**Tuning the volume per atom of Cs3Sb (Fm-3m) through the strain along [110] under uniaxial stress**

Using CP2K at the PBE level, I search for the strain along [110] under uniaxial stress that brings the volume per atom of Cs3Sb (Fm-3m) to 51.561 Å³, with a tolerance of 0.020 Å³. Only the settings -3, -2, -1 and 0 % could be computed, so the answer has to be chosen from among them.

My first run, at 0 %, gives 52.058 Å³.

At this point my result was too high. It is known that stretching a crystal usually gives it more volume, so the next setting I chose was -2 %, and it yielded 51.725 Å³.

The last two runs, joined by a straight line, put the target at roughly -3.0 %. At -3 %, the nearest available setting, I find 51.570 Å³.

This is close enough to 51.561 Å³ to meet the tolerance, and I stopped there.